### Finding the strain along [111] under uniaxial stress that gives InP (zinc blende) a target volume per atom

Using ABINIT 10.8.3 with PBEsol, we search for the strain along [111] under uniaxial stress at which InP (zinc blende) has a volume per atom of 25.152 Å³, to within 0.030 Å³. Runs can be done at -2, -1, 0, +1 and +2 %, but not at any setting in between or beyond.

A first calculation at 0 % yields 25.430 Å³.

The current result is too high. Given that stretching a crystal usually gives it more volume, the setting -1 % is the sensible next step, and it yields 25.297 Å³.

A linear estimate from the last two runs points to about -2.1 %. We use -2 %, the nearest setting we can run, and obtain 25.165 Å³.

That falls close enough to 25.152 Å³, and the search is done.